We look for the biaxial strain in the (001) plane at which SrTiO3 (cubic perovskite) has a band gap of 1.811 eV, within 0.020 eV. The runs use PBE in the unnamed plane-wave code. We can only run the calculations at 0, +1.5, +3 and +4.5 %.

We start at 0 %. The result is 1.842 eV. After a first run at the end of the range that came out too high, only one direction is left. +1.5 % gives 1.764 eV. The search ends without a match. The target of 1.811 eV falls between the results for 0 % and +1.5 %, but both miss the tolerance. 0 % comes closest, at 1.842 eV. Linear interpolation gives about +0.6 % for the target.